The aim is a mean nearest-neighbour distance of 2.40 Å for NiGe (Pnma), within 0.01 Å, by changing the share of Ni replaced by Pd. Each setting was calculated with PBEsol, using the unnamed code. Since the calculations can only be done at 0, 25, 50, 75 and 100 %, the question really comes down to which of these settings gets closest.

I started at 25 %, which gives 2.36 Å. The value is too low, but a single run cannot show which way the setting should change. A second run at 0 % gives 2.32 Å. A straight line through the last two runs reaches the target at about 50 %. The nearest setting available is 50 %, which gives 2.41 Å. That is within the tolerance, so the search stops here.